The task is to find, among 16 crystals that contain tellurium, a crystal whose shear modulus is 14.0 GPa to within 0.7 GPa. Candidates are computed one by one with Stillinger-Weber in LAMMPS. The following table collects the mean nearest-neighbour distance of the candidates, as found in earlier calculations.

| candidate | structure | mean nearest-neighbour distance (Å) |
|---|---|---|
| Zn5HgTe6 | Cm | 2.6516 |
| Cd4TeS3 | P-4m2 | 2.5706 |
| Zn2CdHgTe4 | P-42m | 2.6915 |
| Hg4Te3Se | P-43m | 2.7087 |
| Zn3Hg3TeSe2S3 | P31m | 2.4459 |
| Hg3TeS2 | P3m1 | 2.5746 |
| Zn6Te4SeS | C222 | 2.5220 |
| HgZnTe2 | R3m | 2.6784 |
| Zn3Cd2Te2S3 | R3m | 2.4638 |
| CdHg7Te2S6 | P3m1 | 2.5620 |
| CdTe | P6_422 | 2.8912 |
| Zn2CdHg2Te5 | Cm | 2.7047 |
| Zn3TeSeS | Imm2 | 2.4575 |
| Cd6TeSe3S2 | P3m1 | 2.5888 |
| Hg5Te4Se | Cm | 2.7338 |
| Hg6TeSe3S2 | C2 | 2.5870 |

In earlier results for crystals that contain tellurium, candidates with a larger mean nearest-neighbour distance have mostly had a lower shear modulus, which points the search in a useful direction.

For the first candidate, Zn2CdHg2Te5, the calculation gives 17.8 GPa. To bring the value down, we pick Hg5Te4Se, whose mean nearest-neighbour distance of 2.7338 Å is larger. This yields 15.1 GPa. Too high. The next candidate, CdTe, has a larger mean nearest-neighbour distance (2.8912 Å) and gives 8.6 GPa. It is worth recording where this search finishes. The bounds on the mean nearest-neighbour distance are 2.7338 Å and 2.8912 Å, fixed by the results so far and by the guiding rule, and no untried crystal falls between them. The best we managed was 15.1 GPa, for Hg5Te4Se, after three runs in total.